**How the share of Cd replaced by Zn sets the lattice parameter a of CdTe (wurtzite)**

We want to find the share of Cd replaced by Zn at which the lattice parameter a of CdTe (wurtzite) reaches 4.357 Å, within 0.020 Å. To answer this, we run PBEsol calculations in the unnamed plane-wave code. Calculations can be run only at the settings 0, 12.5, 50, 75 and 100 %.

We begin at 0 %, which gives 4.583 Å. Too high at the first, end-of-range setting. That leaves settings on one side only. The next, 50 %, gives 4.422 Å.

A straight line through the last two runs reaches the target at about 70 %. The nearest setting available is 75 %, which gives 4.352 Å. With this, the target of 4.357 Å is met within the tolerance, and we stop.

The following table gathers every run discussed so far, listed in the order in which they were performed.

```
share replaced (%)  a (Å)
0                   4.583
50                  4.422
75                  4.352
```